We seek the strain along [001] under uniaxial stress at which Sr2ZrTiO6 (I4/m) attains a transverse strain of -0.13 %, within 0.03 %, using r2SCAN calculations in the unnamed plane-wave code. Calculations are, however, available only at -1, -0.5, +0.5 and +1 %, so the answer must be drawn from these settings alone.

We begin at -1 %, which gives 0.29 %.

-0.5 % is the setting taken next. The reasoning is straightforward: the value is at present too high, and a crystal that is stretched in one direction usually shrinks across it. At -0.5 % the calculation gives 0.15 %.

A straight line through the last two runs reaches the target at about +0.50 %. The nearest available setting is +0.5 %, which gives -0.14 %.

The target of -0.13 % is thereby met to within the tolerance, and the search stops here.